To identify which of 9 crystals of space group Pmm2 reaches a volume per atom of 16.0 Å³ within 0.4 Å³, the volume per atom is calculated candidate by candidate with MACE-MPA-0 as implemented in MACE.

Known values of the mean atomic mass for the candidates are collected in the following table.

\begin{tabular}{lr}
\hline
candidate & mean atomic mass (u) \\
\hline
Al4Ni2PtIr & 76.58 \\
Ge4SnPb3 & 128.85 \\
AgPtMo2 & 123.71 \\
FeNiCuPd & 71.13 \\
CrW2MoC4 & 70.46 \\
CaHf2PbO6 & 70.03 \\
Hf2TaGeO8 & 61.55 \\
HfTa3Si4 & 104.21 \\
Zr4Hf3Ge & 121.62 \\
\hline
\end{tabular}

For crystals of space group Pmm2, it is known from earlier results that the volume per atom is mostly larger where the mean atomic mass is higher. This relation served as a guide in the search.

1. The first crystal examined is CaHf2PbO6, and its volume per atom is 14.3 Å³.
2. To raise the result, a crystal with a higher mean atomic mass is selected: Al4Ni2PtIr (76.58 u). Its calculation yields 13.2 Å³.
3. The rule of thumb is not borne out by Al4Ni2PtIr, whose result lies further from the target. Factors other than the mean atomic mass are evidently involved, and further candidates are calculated. To raise the result, a crystal with a higher mean atomic mass is selected: HfTa3Si4 (104.21 u). Its calculation yields 16.2 Å³.

The candidate meeting the target is HfTa3Si4, with 16.2 Å³.